### Looking for the right formation energy among crystals of space group I-4

Calculations with PBEsol in VASP are made one candidate at a time, to find which of 10 crystals of space group I-4 has a formation energy of -0.161 eV/atom, within 0.030 eV/atom. The table below lists the mean nearest-neighbour distance of each candidate, taken from earlier calculations.

\begin{tabular}{lr}
\hline
candidate & mean nearest-neighbour distance (Å) \\
\hline
CdGePbSe4 & 2.50 \\
MgCu4O5 & 1.93 \\
ZrHfNb2O8 & 2.01 \\
Li3InH8N4 & 1.33 \\
Ca2SiGeN4 & 1.94 \\
AlGaS5 & 2.31 \\
MgHg4S5 & 2.50 \\
GaAgHg2Te4 & 2.70 \\
CuAgHgGeS4 & 2.33 \\
In2HgSe4 & 2.61 \\
\hline
\end{tabular}

Among crystals of space group I-4, a larger mean nearest-neighbour distance has mostly gone together with a higher formation energy in earlier results, and that pattern guides the search.

The search starts with CuAgHgGeS4, which gives -0.283 eV/atom. To bring the value up, a crystal with a larger mean nearest-neighbour distance is chosen: CdGePbSe4, at 2.50 Å. It gives -0.326 eV/atom. The result for CdGePbSe4 moved away from the target, against the rule of thumb, so mean nearest-neighbour distance is not all that counts. The search goes on. To bring the value up, a crystal with a larger mean nearest-neighbour distance is chosen: In2HgSe4, at 2.61 Å. It gives -0.435 eV/atom. That result for In2HgSe4 does not fit the rule of thumb, showing that more than mean nearest-neighbour distance is at play. More candidates remain to be tried. Since the value is below the target, GaAgHg2Te4 follows, its mean nearest-neighbour distance of 2.70 Å being larger. It returns -0.182 eV/atom. This is the crystal the search was looking for, found after four runs.